Task: find the biaxial strain in the (0001) plane at which Mg5Zn3O8 (R3m) has a mean nearest-neighbour distance of 2.1396 Å ± 0.0010 Å, using SevenNet-0 in SevenNet 0.13.0. You can run the calculation at -1, -0.5, 0, +0.5 and +1 %, but at no other setting.

The first run, at +0.5 %, gives 2.1439 Å. The value so far is too high. Since stretching a crystal usually moves its atoms apart, the next setting is −0.5 %, which gives 2.1340 Å. The linear estimate from the last two runs is about +0.07 %, so the next run is at 0 %, the closest available setting: 2.1390 Å. That meets the target 2.1396 Å within the tolerance. Search complete after three runs.